Steering the maximum atomic spin moment of FeNi3B2 (Fmm2) with the strain along [010] under uniaxial stress

This search looks for the strain along [010] under uniaxial stress that gives FeNi3B2 (Fmm2) a maximum atomic spin moment of 1.771 μB, within 0.010 μB. Each run is a calculation with PBEsol in GPAW. Runs were possible at a fixed set of values, namely 0, +1, +2 and +3 %.

The search begins at 0 %, which gives 1.665 μB.

The first run sat at one end of the range of settings, and its result came out too low. That leaves settings on one side only. The next run, at +1 %, gives 1.739 μB.

The step helped, but it fell short. We go further, to +2 %. There the value is 1.811 μB.

The two neighbouring settings +1 % and +2 % enclose the target of 1.771 μB. Yet neither result lands within the tolerance. There is no setting in between to try. The best available is +1 %, at 1.739 μB. A linear estimate places the target near +1.4 %.

For reference, the following table collects each run from the text in its original order.

```
strain (%)  max. spin moment of an atom (μB)
0                                      1.665
1                                      1.739
2                                      1.811
```